The question to be answered is which of 12 crystals of space group P4/mmm that contain germanium has a density of 7.961 g/cm³, within 0.300 g/cm³. The density is calculated for one candidate at a time with PBEsol in the unnamed plane-wave code. The search is guided by the mean atomic mass, which is known for each candidate and given in the table below.

```
candidate    mean atomic mass (u)
ZrGeN2                      47.97
ZnCoGe2S4                   49.73
FeGe2                       67.03
Si2GeSn                     61.88
TaRu2Ge                    113.93
NiPt3Si4Ge4                 87.23
TiZn2Ge                     62.81
HfVGe2                      93.67
Al2Ni9Ge                    54.57
NbWGe4                      94.54
Al2Pt9Ge                   156.86
ZrVGe2                      71.86
```

Earlier results for crystals of space group P4/mmm that contain germanium show a tendency for a higher mean atomic mass to go with a higher density, and this tendency guides the search. The search is begun with TiZn2Ge, for which 7.232 g/cm³ is obtained. As the result is too low, FeGe2 is taken next, its mean atomic mass of 67.03 u being higher. The calculation gives 7.893 g/cm³. This crystal meets the target within the tolerance, and no further candidates are examined after two runs.